### Search for the shear strain between [0001] and [1-100] that gives GaN (wurtzite) a target minimum direct gap

For GaN (wurtzite), the shear strain between [0001] and [1-100] is varied until the minimum direct gap equals 1.810 eV within 0.007 eV. All runs use WC in GPAW 26.7.0. Prior to these calculations, all structures had been relaxed with r2SCAN. Runs are restricted to the settings 0, +1.5, +3 and +4.5 %.

A first run at 0 % gives 1.887 eV. An extreme setting was used first and produced a result above the target. Only one side of the range is left to search. +3 % gave 1.806 eV. This is within the tolerance of the target, and the search ends. Exactly 1.810 eV would be expected at about +2.85 %, interpolating between runs.